Which share of K replaced by Rb gives K2SnI6 (P2_1/c) a volume per atom of 46.4 Å³, within 0.1 Å³? Calculations with MACE-MPA-0, carried out in MACE, settle this. Calculations are available only at 0, 25, 50, 75 and 100 %.

The search begins at 50 %, which yields 45.6 Å³. The value so far falls short of the target. To find the direction, a second run is made at 25 %, which gives 45.2 Å³. A linear estimate from the last two results points to about 100 %. The closest setting that can be used is 100 %. It yields 46.4 Å³. This lies within the tolerance of the target, and the search ends.